Finding a target minimum direct gap among crystals that contain phosphorus

Among 10 crystals that contain phosphorus, we look for one that reaches a minimum direct gap of 2.6 eV, within 0.3 eV, calculating each candidate with HSE06 in Quantum ESPRESSO. A relaxation with r2SCAN precedes these calculations and supplies the structures.

We start from the mean atomic mass of each candidate, which the table gives:

\begin{tabular}{lr}
\hline
candidate & mean atomic mass (u) \\
\hline
Li3PO4 (Pnma) & 14 \\
NaZnP (P4/nmm) & 40 \\
LiZnP (half-Heusler) & 34 \\
Ba2AuP (Heusler) & 126 \\
AlPO4 (I-4) & 20 \\
B2PN (P3m1) & 17 \\
BP (zinc blende) & 21 \\
P3N5 (Imm2) & 20 \\
Ag5PS4Cl2 (Amm2) & 64 \\
ZnP4 (P2\_1/c) & 38 \\
\hline
\end{tabular}

The choice follows a trend from earlier results for crystals that contain phosphorus: those with a higher mean atomic mass mostly have a smaller minimum direct gap.

The search starts with Ba2AuP, whose minimum direct gap comes out as 1.3 eV.

This is too low, so the next candidate has a lower mean atomic mass: Ag5PS4Cl2, with 64 u. It gives 2.9 eV.

So the search ends here, with the crystal it looks for.